We look for the biaxial strain in the (11-20) plane that brings the in-plane stress of RbYS2 (R-3m) to 0.8 GPa, allowing a tolerance of 0.2 GPa. The calculations use PBE in VASP. Calculations are available only at -2, -1, +1 and +2 %, so the answer has to be one of these settings.

We begin at -1 % and obtain -0.9 GPa. The value so far is too low. Since more stretching needs more tensile stress, the next setting to try is +1 %, which gives 0.9 GPa. This is within the tolerance, so the search ends here. For the record, interpolating between the runs gives about +0.89 % as the setting for exactly 0.8 GPa.